This workflow searches 10 crystals of three elements for a minimum direct gap of 3.75 eV, accepting results within 0.10 eV. Each candidate is calculated in turn with rev-vdW-DF2 in CP2K. Before these calculations, all structures had been relaxed with r2SCAN. The candidates, with their known values of mean atomic mass, are as follows.

```
candidate         mean atomic mass (u)
In2Ge2O7 (Fd-3m)                  44.3
NaSbF4 (R-3m)                     36.8
AlGaSe3 (C2/m)                    66.7
In2Sn2O7 (Fd-3m)                  52.6
Y2Si2O7 (P2_1/c)                  31.5
Cd3HgS4 (P3m1)                    83.3
Al4GaSb5 (Imm2)                   78.6
Na2Hf3Cl8 (R3m)                   66.5
Zn3Te2Se (P3m1)                   88.4
Ga5InN6 (Cm)                      45.6
```

Earlier results for crystals of three elements show that those with a higher mean atomic mass mostly have a smaller minimum direct gap, and this guides the choice of the next candidate. The calculation for Zn3Te2Se, the first candidate, yields a minimum direct gap of 0.42 eV. The last result is short of the target, so the search moves to In2Ge2O7, which has a lower mean atomic mass (44.3 u). It returns 1.47 eV. As the value falls short of the target, a crystal with a lower mean atomic mass is chosen next. This is Y2Si2O7, at 31.5 u, and the result is 4.96 eV. Drawing a straight line through the two most recent results points to a mean atomic mass near 35.9 u. We therefore try NaSbF4 (36.8 u) and obtain 3.76 eV. That matches the target within the tolerance, and the search stops.